Goal: a volume per atom of 32.924 Å³ for CdHgBr4 (P-4m2), within 0.020 Å³, by tuning the biaxial strain in the (001) plane. Calculations: PET-MAD-S 1.6+D3(BJ) in UPET 0.3.1. Runs are possible at -0.75, 0, +0.75 and +1.5 % and at no other setting.

The first run, at 0 %, gives 32.728 Å³. Result is too low. From physics, stretching a crystal usually gives it more volume. Next I ran +1.5 %, and it gave 33.002 Å³. A straight line through the last two runs reaches the target at about +1.07 %. The nearest setting available is +0.75 %, which gives 32.919 Å³. That meets the target: +0.75 % gives 32.919 Å³, after three runs in total.